### Setting the biaxial strain in the (010) plane to obtain a given electronic permittivity for BaTiO3 (Amm2)

We ask at which biaxial strain in the (010) plane the electronic permittivity of BaTiO3 (Amm2) reaches 5.931 within 0.010, and answer this with PBEsol calculations in VASP. We compute this quantity only at -1, 0, +1 and +2 %.

Starting at 0 %, we obtain a value of 6.028.
A second run at +2 % gives 5.838. It is needed because the first value is too high and one run does not show which way to move.
From a linear estimate, the target lies at about +1.0 %. The nearest setting we can use is +1 %, and it yields 5.936.
With this value inside the tolerance around the target of 5.931, the search concludes.